For GaTe (single layer), we look for the biaxial strain in its plane that gives an electron affinity of 3.900 eV within 0.010 eV. Each run is a calculation with PBE in VASP. Runs are available at 0, +0.8, +1.6 and +2.4 % and at no other settings.

Starting at 0 %, the value comes out as 3.876 eV. An extreme setting was tried first. Its result falls short of the target, which leaves settings on one side only. Next: +1.6 %, with 4.015 eV.

The runs at 0 % and +1.6 % fall on either side of the target, so we continue at +0.8 % and obtain 3.906 eV. With 3.906 eV at +0.8 %, the target is met.